A crystal with a given minimum direct gap among crystals that contain molybdenum

Among 12 crystals that contain molybdenum, we look for one with a minimum direct gap of 1.1 eV, to within 0.1 eV. Candidates are calculated one after another with LDA in CP2K. The mean nearest-neighbour distance of every candidate is already known from earlier calculations. The table lists these values.

```json
[
  {"candidate": "MoTeSe", "structure": "P6_3mc", "mean nearest-neighbour distance (Å)": 2.58},
  {"candidate": "Mo2Te3Se", "structure": "P2_1/m", "mean nearest-neighbour distance (Å)": 2.61},
  {"candidate": "Na2TiMoO6", "structure": "R3", "mean nearest-neighbour distance (Å)": 1.94},
  {"candidate": "MoAsF", "structure": "R3m", "mean nearest-neighbour distance (Å)": 2.28},
  {"candidate": "MoTe2", "structure": "P6_3/mmc", "mean nearest-neighbour distance (Å)": 2.71},
  {"candidate": "MoSeS", "structure": "P6_3mc", "mean nearest-neighbour distance (Å)": 2.43},
  {"candidate": "MoAsBr", "structure": "R3m", "mean nearest-neighbour distance (Å)": 2.54},
  {"candidate": "MoTeS", "structure": "Cm", "mean nearest-neighbour distance (Å)": 2.49},
  {"candidate": "Mo4Te7S", "structure": "Pm", "mean nearest-neighbour distance (Å)": 2.63},
  {"candidate": "Mo2Se3S", "structure": "P-3m1", "mean nearest-neighbour distance (Å)": 2.47},
  {"candidate": "MoSe2", "structure": "R3m", "mean nearest-neighbour distance (Å)": 2.51},
  {"candidate": "Mo4Te2SeS5", "structure": "Cm", "mean nearest-neighbour distance (Å)": 2.45}
]
```

Guide for the search: in earlier results for crystals that contain molybdenum, a larger mean nearest-neighbour distance mostly came with a smaller minimum direct gap. First comes MoTeSe, whose minimum direct gap is 1.3 eV. The result is too high. With a larger mean nearest-neighbour distance of 2.71 Å, MoTe2 is next and gives 1.0 eV. Its value matches the target of 1.1 eV within the tolerance, so this is the crystal we were looking for.